## Screening crystals with the cubic perovskite structure for a target mean nearest-neighbour distance

Calculations with PW91 in VASP are run on 10 crystals with the cubic perovskite structure in turn. The aim is a mean nearest-neighbour distance of 1.952 Å. The tolerance is 0.030 Å. The search uses the known mean atomic mass of each candidate, given below.

| candidate | mean atomic mass (u) |
|---|---|
| RbBiO3 | 68.5 |
| BaZrO3 | 55.3 |
| CsSnI3 | 126.5 |
| ScAlO3 | 24.0 |
| BaRuO3 | 57.3 |
| SrTiO3 | 36.7 |
| RbCdCl3 | 60.8 |
| KCdCl3 | 51.6 |
| CsCdCl3 | 70.3 |
| CsBiO3 | 78.0 |

Earlier results for crystals with the cubic perovskite structure show that those with a higher mean atomic mass mostly have a larger mean nearest-neighbour distance. This guides the choice of candidates.

The search begins with SrTiO3, which gives a mean nearest-neighbour distance of 2.133 Å. The target is lower than this result. The next choice is ScAlO3, whose mean atomic mass is lower, at 24.0 u. It gives 1.972 Å. This crystal meets the tolerance. The search among candidates is complete.